Using GPAW with r2SCAN, we search for the pressure that gives GaCo (CsCl type) a lattice parameter a of 2.830 Å, accepting any result within 0.004 Å of this value. Runs are available at 0, 5, 10, 15 and 20 GPa and at no other setting.

A first calculation at 20 GPa gives a value of 2.777 Å.

As the current result is too low and pressure usually shortens the lattice parameters, the search continues on the side this indicates, with 15 GPa. That run gives 2.793 Å.

Drawing a straight line through the two most recent results, we estimate that the target is reached near 3.4 GPa. We therefore run at 5 GPa, the closest available setting, and obtain 2.830 Å.

Since this falls inside the tolerance, the search ends, after three runs in total.